# Finding a crystal with a target longitudinal speed of sound among crystals of space group Cc that contain oxygen

The task is to find which of 10 crystals of space group Cc that contain oxygen has a longitudinal speed of sound of 5.644 km/s, within 0.070 km/s. The longitudinal speed of sound is calculated for one candidate at a time with MACE-MPA-0 in MACE 0.3.16. The table below lists the mean atomic mass of each candidate, which is already known.

| candidate | mean atomic mass (u) |
|---|---|
| YNbZn2O6 | 40.9 |
| HfSiN2O | 50.1 |
| ZrSiN2O | 32.7 |
| Mg2SiSnO6 | 29.1 |
| TiSiN2O | 24.0 |
| SiSnN2O | 38.2 |
| BaGa2O4 | 48.7 |
| AlInO3 | 38.0 |
| Ge2PNO | 41.2 |
| HfGeN2O | 59.0 |

Earlier results for crystals of space group Cc that contain oxygen show that those with a higher mean atomic mass mostly have a lower longitudinal speed of sound. This guides which candidate to try next.

The first candidate is ZrSiN2O, and its longitudinal speed of sound comes out as 7.059 km/s. That is too high, so the next candidate has a higher mean atomic mass: BaGa2O4, with 48.7 u. It gives 4.866 km/s. A linear estimate based on the last two results points to a mean atomic mass of about 43.0 u. The nearest candidate still available is Ge2PNO, with 41.2 u. It gives 4.789 km/s. Against the rule of thumb, Ge2PNO takes us further from the target. Clearly other factors matter besides the mean atomic mass, so the search continues. Since the value is too low, we pick AlInO3, whose mean atomic mass is lower at 38.0 u. The calculation gives 5.747 km/s. A straight line through the last two results puts the target at a mean atomic mass of about 38.3 u. Of the candidates left, SiSnN2O comes nearest (38.2 u), and it gives 5.599 km/s. This crystal therefore meets the target of 5.644 km/s, and the search is complete after five runs.